Finding the biaxial strain in the (0001) plane at which SiC2 (P3m1) reaches a target volume per atom

The volume per atom of SiC2 (P3m1) depends on the biaxial strain in the (0001) plane. Runs with CHGNet 0.3.0 in the chgnet package are used to find where it comes to 8.2 Å³, within 0.1 Å³. Runs can only be done at -3.6, -2.4, -1.2 and 0 %. Nothing in between is available.

Starting at 0 %, the calculation returns 8.7 Å³. So far the result is too high. It is known that stretching a crystal usually gives it more volume. This points to -2.4 % as the next setting, and it gives 8.4 Å³. The linear estimate from the last two runs puts the target near -4.0 %. We run at -3.6 %, the closest setting, and obtain 8.2 Å³. This lies within the tolerance, and the search ends.